Take 10 crystals that contain manganese. We look for a formation energy of -1.485 eV/atom, with a tolerance of 0.080 eV/atom. We calculate one crystal after another with PBEsol in the unnamed plane-wave code.

From earlier calculations, we already know the mean nearest-neighbour distance of each candidate. Here they are.

| candidate | mean nearest-neighbour distance (Å) |
|---|---|
| NbMnTlCo (F-43m) | 2.68 |
| BaMnSn2 (I4/mmm) | 2.97 |
| HfMn5As4 (Cm) | 2.44 |
| MnSb (NiAs type) | 2.68 |
| Mn2ZnHgSb4 (P-3m1) | 2.67 |
| MnSnO3 (R3c) | 2.06 |
| MnFeNi6 (Fm-3m) | 2.48 |
| Mg3MnZn2O6 (P3m1) | 1.98 |
| NbMnO4 (P2/c) | 1.93 |
| MnCoNi4Pt2Mo8 (I4/mmm) | 2.60 |

For crystals that contain manganese, a larger mean nearest-neighbour distance mostly goes with a higher formation energy. That is what earlier results show. So it guides which candidate we pick. The search begins with NbMnTlCo. Its formation energy is 0.288 eV/atom. That is too high. So we want a crystal whose mean nearest-neighbour distance is smaller. We take MnSnO3, with a mean nearest-neighbour distance of 2.06 Å. It gives -1.529 eV/atom. That result falls inside the tolerance. The search ends here with this crystal, after two runs.